For 12 crystals that contain magnesium, the formation energy is computed one by one with r2SCAN using VASP, until a value of −1.199 eV/atom within 0.050 eV/atom is found.

In the following table, the mean nearest-neighbour distance known from earlier calculations is shown for each candidate.

| candidate | structure | mean nearest-neighbour distance (Å) |
|---|---|---|
| MgZn3Cl8 | P1 | 2.278 |
| Mg2Cd2TeSeS2 | Amm2 | 2.543 |
| MgSnPbS3 | P3m1 | 2.792 |
| Mg3Pb5SeS7 | R3m | 2.833 |
| MgIr2O4 | spinel | 2.046 |
| Mg3Zn2CdO6 | Cm | 1.982 |
| Y2Mg3Zn5 | Amm2 | 2.669 |
| MgCd3SeS3 | R3m | 2.505 |
| Mg3Zn3TeS5 | P3m1 | 2.391 |
| Mg2FeCl6 | Fm-3m | 2.542 |
| MgAlAg2 | Heusler | 2.795 |
| Li2MgGa | P6_3/mmc | 2.687 |

For crystals that contain magnesium, a higher formation energy has mostly been found together with a larger mean nearest-neighbour distance in earlier results, and candidates are chosen on this basis.

The first crystal calculated is Mg3Zn2CdO6, with a formation energy of −2.197 eV/atom.

The value falls short of the target. Next, MgCd3SeS3 is chosen for its larger mean nearest-neighbour distance (2.505 Å), and −0.985 eV/atom is obtained.

A straight line through the last two results puts the target at a mean nearest-neighbour distance of about 2.413 Å. Of the remaining candidates, Mg3Zn3TeS5 comes nearest (2.391 Å) and gives −1.202 eV/atom.

The crystal looked for is thus identified, its result matching the target of −1.199 eV/atom.